### On the dependence of the density of Ge (diamond) on share of Ge replaced by Si

The question taken up next concerns Ge (diamond): which share of Ge replaced by Si gives it a density of 2.87 g/cm³, to within 0.20 g/cm³? It is settled by calculations with Tersoff in LAMMPS. Calculations are available at 0, 37.5, 50, 87.5 and 100 % and at no other settings.

A first calculation is made at 50 % and returns 3.93 g/cm³. With only one value, and that one above the target, the direction of the next step is not yet known. A run at 37.5 % is therefore added, giving 4.30 g/cm³. The linear estimate from the last two runs is about 86 %, and the nearest available setting, 87.5 %, yields 2.75 g/cm³. Here the result agrees with the target of 2.87 g/cm³ to within the tolerance, and the search closes after three runs.